I have 11 crystals of space group R3m to choose from and want one with an effective hole mass of 0.221 mₑ, within 0.040 mₑ. The effective hole mass is calculated with LDA (VWN) in FLEUR, candidate by candidate. The crystal structures used here had already been relaxed with PBEsol. For each candidate, the band gap is known from earlier calculations and is given here.

```
candidate   band gap (eV)
CdPbSeS             0.444
AlBiO3              2.446
ScAl2InN4           1.470
ScInN2              1.295
CdPb3Se2S2          0.379
Al2AsP              1.276
MgZnSe2             1.440
Y2ScInN4            0.758
MgTiO3              2.172
SrZrO3              3.430
ZrSiC2              0.926
```

Among crystals of space group R3m, a larger band gap mostly goes with a larger effective hole mass, as earlier results show. This tells me which candidate to try.

I begin the search with Y2ScInN4 and obtain an effective hole mass of 0.424 mₑ.

The result lies above the target. Next I take CdPb3Se2S2, with a smaller band gap of 0.379 eV, and obtain 0.246 mₑ.

That matches the target of 0.221 mₑ, and I stop after two runs.